The task is to find, among 11 point defects in crystals that contain gallium, one with a defect formation energy within 0.100 eV of 0.424 eV. Each candidate requires a separate PBE calculation in VASP. For each candidate, the maximum shift of a host atom is available from earlier calculations. The values are these:

```
candidate    crystal structure                                                                defect  max. shift of a host atom (Å)
Al2Ga4Sb3P3              P-4m2                            Ga vacancy (site 1 of 2), cell of 23 atoms                            0.9
Al5GaAs2N4                P3m1                             N vacancy (site 3 of 4), cell of 35 atoms                            0.7
Al5Ga2                    R-3m                                          Ga vacancy, cell of 27 atoms                            0.1
Al3Ga2InN6                  Cm                             N vacancy (site 3 of 6), cell of 23 atoms                            0.2
Ga2SbP                     R3m                                     Sb interstitial, cell of 29 atoms                            1.9
Al2GaSb3                  P3m1           Ga-on-Sb antisite (next to 1 Al and 3 Ga), cell of 24 atoms                            0.1
AlGaIn2O6                P-6m2                                     In interstitial, cell of 31 atoms                            2.3
GaInAs2                    R3m                  As vacancy (next to 1 Ga and 3 In), cell of 27 atoms                            0.5
GaBP2                      R3m  Ga vacancy, +1% biaxial strain in the (0001) plane, cell of 27 atoms                            0.4
AlGaIn2As4                Pmm2                                   In-on-Al antisite, cell of 32 atoms                            0.2
GaInAsN                    R3m                                   As-on-Ga antisite, cell of 28 atoms                            0.1
```

Among point defects in crystals that contain gallium, a larger maximum shift of a host atom has in earlier results mostly gone with a higher defect formation energy. The choice of candidates follows this rule.

The first candidate is the In interstitial in AlGaIn2O6, with a defect formation energy of 5.662 eV.

The value is above the target, which calls for a smaller maximum shift of a host atom. The Ga vacancy in Al5Ga2, at 0.1 Å, gives 0.352 eV.

With this result the crystal matches the target of 0.424 eV within the tolerance, and the search stops.